I want the biaxial strain in the (110) plane at which AgGaS2 (I-42d) has an in-plane stress of -1.843 GPa, to within 0.200 GPa. To find it, I run PBEsol calculations in VASP 6.6.1. I can only carry out calculations at -1.6, -0.8, +0.8 and +1.6 % and at no other setting.

At +0.8 % I obtain 0.906 GPa. So far the value is too high. From physics, more stretching needs more tensile stress. I therefore continue with -0.8 %, and the result is -0.914 GPa. I draw a straight line through the last two results. It meets the target near -1.62 %, so I run at -1.6 %, the closest setting, and get -1.829 GPa. With this I have met the target of -1.843 GPa after three runs.